To see where the transverse speed of sound of Th (fcc) comes to 1.91 km/s within 0.03 km/s, I varied the share of Th replaced by Sc and calculated each case with r2SCAN in the unnamed plane-wave code. Runs are possible only at 25, 50, 75 and 100 %.

I started at 75 % and got 2.38 km/s. That is too high, and from one run I couldn't tell which way to go, so I tried 50 % next. It gave 1.93 km/s. That falls within the tolerance, so I did not need further runs. It took two runs in all.